### Which of the crystals of space group R3c has the wanted formation energy

Using LDA in CP2K 2026.2, I went through 9 crystals of space group R3c one at a time to find one with a formation energy of -2.9992 eV/atom, allowing 0.0300 eV/atom. The table below lists the mean nearest-neighbour distance of each candidate, taken from earlier calculations.

```json
[
  {"candidate": "AlInO3", "mean nearest-neighbour distance (Å)": 1.92},
  {"candidate": "TiFeO3", "mean nearest-neighbour distance (Å)": 1.91},
  {"candidate": "AlInS3", "mean nearest-neighbour distance (Å)": 2.40},
  {"candidate": "YGaO3", "mean nearest-neighbour distance (Å)": 1.99},
  {"candidate": "TiAlO3", "mean nearest-neighbour distance (Å)": 1.88},
  {"candidate": "ZrZnO3", "mean nearest-neighbour distance (Å)": 1.99},
  {"candidate": "ScInO3", "mean nearest-neighbour distance (Å)": 2.06},
  {"candidate": "ScGaO3", "mean nearest-neighbour distance (Å)": 1.95},
  {"candidate": "ScAlO3", "mean nearest-neighbour distance (Å)": 1.89}
]
```

Earlier results for crystals of space group R3c showed that those with a larger mean nearest-neighbour distance mostly had a higher formation energy, so I used that to guide the choice.

I started with AlInS3, which gave -0.9556 eV/atom. Too high, so I moved to a smaller mean nearest-neighbour distance and tried ScGaO3, whose mean nearest-neighbour distance is 1.95 Å. The result was -2.9929 eV/atom. That was within the tolerance of the target, so this crystal was the one I was looking for.